At which biaxial strain in the (0001) plane does the volume per atom of AuSn (NiAs type) reach 22.81 Å³, within 0.07 Å³? This section answers the question with HSE06 calculations in the unnamed plane-wave code. The set of allowed settings is limited to -2.4, -1.2, 0, +1.2 and +2.4 %.

The search begins with a run at 0 %, which gives 23.00 Å³.

At this point the value is too high. It is known that stretching a crystal usually gives it more volume, so the search moves to -2.4 %. The result there is 22.30 Å³.

The last two runs define a straight line, which crosses the target at about -0.7 %. At -1.2 %, the nearest available setting, the result is 22.63 Å³.

Since -1.2 % and 0 % are neighbours and their results bracket 22.81 Å³ without either being close enough, no setting satisfies the tolerance. We report -1.2 % as the closest, with 22.63 Å³, and note that linear interpolation gives about -0.6 % for the target.